Which of 10 crystals of space group Cm that contain selenium comes to a minimum direct gap of 1.088 eV, within 0.040 eV? Calculations with PBE+D3(BJ) in VASP, made one candidate at a time, answer this.

Earlier calculations give the mean nearest-neighbour distance for every candidate, as shown below.

| candidate | mean nearest-neighbour distance (Å) |
|---|---|
| Mo2TeSeS2 | 2.48 |
| Zr2Se3S | 2.62 |
| ZrHf2SeS5 | 2.55 |
| ScSb3Te3Se3 | 2.76 |
| Mo3TeSe4S | 2.50 |
| GaInTeSe | 2.62 |
| ZrHfSe2S2 | 2.58 |
| In2Sb2Te3Se3 | 2.83 |
| Sc4Bi2Te8Se | 2.86 |
| Sc2Sb2Te3Se3 | 2.78 |

Earlier results show a tendency among crystals of space group Cm that contain selenium: a larger mean nearest-neighbour distance mostly goes with a smaller minimum direct gap. This served as a guide for the choice.

A first calculation for In2Sb2Te3Se3 gave 0.286 eV. As the result was below the target, the next candidate needed a smaller mean nearest-neighbour distance. ZrHf2SeS5, with 2.55 Å, gave 0.900 eV. This is too low, so I turned to a crystal with a smaller mean nearest-neighbour distance: Mo2TeSeS2, whose mean nearest-neighbour distance is 2.48 Å. It gave 1.238 eV. I estimated the required mean nearest-neighbour distance at about 2.51 Å with a straight line through the last two points. Mo3TeSe4S, at 2.50 Å, was the closest match left and gave 1.180 eV. The results and the search rule place the wanted crystal at a mean nearest-neighbour distance between 2.50 Å and 2.55 Å. Because no untried candidate lies in that range, the search ends here after four runs. Of the crystals computed, Mo3TeSe4S came nearest, at 1.180 eV.